## Thickness of a film with (110) faces as a control parameter for the work function of YRh (CsCl type)

For YRh (CsCl type), the thickness of a film with (110) faces is sought at which the work function comes to 3.639 eV, with a tolerance of 0.004 eV. Each run is a PBEsol calculation in VASP 6.6.1. Calculations are available only at 4.8, 9.6, 14.4 and 19.1 Å.

The initial run is made at 4.8 Å and gives 3.388 eV.

A value that is too low at the extreme setting of the range leaves only one direction open. The search continued with 9.6 Å and obtained 3.624 eV.

The last step went in the right direction but not far enough, so the next run is made further on, at 19.1 Å. It gives 3.641 eV.

The search ends at 19.1 Å with a value of 3.641 eV, which lies within the tolerance.